Exercise: which of 9 films with (11-20) faces has an ionisation energy of 4.691 eV, within 0.080 eV? The ionisation energy is calculated with RPBE in Quantum ESPRESSO, one candidate at a time. Structure relaxation was done earlier, with PBE. Earlier calculations give the band gap of each candidate. They are listed below.

| candidate | crystal structure | film | band gap (eV) |
|---|---|---|---|
| Si3C(11-20) | P3m1 | 6.8 Å | 0.22 |
| Al5As3P2(11-20) | R3m | 8.0 Å | 1.28 |
| GeTe(11-20) | – | 13 Å, Ge at the surface | 0.69 |
| Ge2SnTe3(11-20) | – | 13 Å, Sn at the surface | 0.24 |
| HfSiC2(11-20) | R3m | 9.9 Å | 0.81 |
| CdHgS2(11-20) | P3m1 | 6.3 Å | 1.65 |
| Ge2PbTe3(11-20) | – | 13 Å, Pb at the surface | 0.56 |
| CdS(11-20) | wurtzite | 10.5 Å | 1.83 |
| InBP2(11-20) | R3m | 7.4 Å | 0.64 |

Among films with (11-20) faces, a larger band gap mostly goes with a higher ionisation energy. This is known from earlier results, and it guides our choice.

First we calculate Ge2SnTe3(11-20). This gives 3.993 eV. The result lies below the target. So we turn to GeTe(11-20), which has a larger band gap of 0.69 eV. Its value is 4.664 eV. So this is the crystal we wanted. The search took two runs.